I need the biaxial strain in its plane at which LiSbSe2 (single layer) has a film height of 8.776 Å, with a tolerance of 0.010 Å. To find it I ran PBEsol calculations in Quantum ESPRESSO at several settings. The settings open to me are -1, 0, +1 and +2 %. Nothing in between can be run.

My first setting was 0 %, which gives 8.699 Å.

This is below the target, but one run alone does not show the trend. The second run, at +1 %, gives 8.628 Å.

The straight line through the last two results meets the target at about −1.1 %. At −1 %, the closest setting, the result is 8.771 Å.

−1 % meets the target with 8.771 Å, so the search ends after three runs.